There are 12 crystals of space group P31m to choose from, and the goal is a mean nearest-neighbour distance of 2.457 Å within 0.020 Å. Candidates are calculated in turn with PET-MAD-S 1.6 in UPET 0.3.1.

The following list gives the mean atomic mass of each candidate, known in advance.

```
candidate,mean atomic mass (u)
Ga5SbAs6,76.7
Ga2InCu3Se3S3,64.8
AlGa3In2As6,76.3
Zn5CdTe3Se3,88.3
AlIn2B3N6,31.1
Mg6SeS5,32.1
SiGe6Sn5,88.1
ScAl2Ga3N6,32.7
Sc2AlGa3As6,64.6
Ga6AsN5,46.9
Ga5InAs6,76.1
GaIn2Cu3Se3S3,68.6
```

For crystals of space group P31m, earlier results link a higher mean atomic mass to a larger mean nearest-neighbour distance in most cases. This is used to pick the next candidate.

Starting with SiGe6Sn5, the calculated mean nearest-neighbour distance is 2.550 Å. That is too high, so the next pick has a lower mean atomic mass: Ga5SbAs6, with 76.7 u. It gives 2.489 Å. From the last two results, the linear estimate is a mean atomic mass of about 70.7 u. Among those left, GaIn2Cu3Se3S3 is nearest with 68.6 u. It gives 2.370 Å. A linear estimate from the last two points places the target near a mean atomic mass of 74.5 u. The nearest candidate left is Ga5InAs6 (76.1 u), which gives 2.469 Å. This is close enough to 2.457 Å, and the search ends here after four runs.